The question is at which pressure the mean nearest-neighbour distance of TaNb3VN5 (R3m) reaches 2.1413 Å, within 0.0007 Å. I answered it with r2SCAN calculations in VASP 6.6.1. Any run would have to use one of 0, 2, 4, 6 and 8 GPa.

Starting at 0 GPa, I got 2.1562 Å. The current value is too high. The relevant fact here is that pressure usually brings the atoms closer together. Following it, the next setting is 4 GPa. That run gives 2.1488 Å. A linear estimate through the last two runs points to about 8.1 GPa. 8 GPa is the nearest setting available, and it gives 2.1414 Å. This one is within the tolerance. The search is finished.